Sought: one of 10 crystals of space group Pmn2_1 that contain sulfur with a lattice parameter c of 4.96 Å, within 0.09 Å. Candidates are calculated one at a time with SevenNet-l3i5 in SevenNet. Known mean atomic mass of the candidates:

\begin{tabular}{lr}
\hline
candidate & mean atomic mass (u) \\
\hline
Co2CS & 40.48 \\
CdCu2SiS4 & 49.48 \\
MnCdS2 & 57.87 \\
ZnCu2GeSe2S2 & 60.90 \\
Zr2SO3 & 43.75 \\
Li2ZnSiS4 & 29.45 \\
CaSO4 & 22.69 \\
La2SeSO & 80.97 \\
FeTeS & 71.83 \\
MnCu2GeS4 & 47.86 \\
\hline
\end{tabular}

The choice is guided by earlier results for crystals of space group Pmn2_1 that contain sulfur: a higher mean atomic mass usually comes with a larger lattice parameter c.

1. The search starts with CdCu2SiS4, which gives 6.27 Å.
2. The value lies above the target, so CaSO4 is chosen for its lower mean atomic mass, 22.69 u. It yields 4.89 Å.

That is close enough to the target, and this crystal is the one looked for.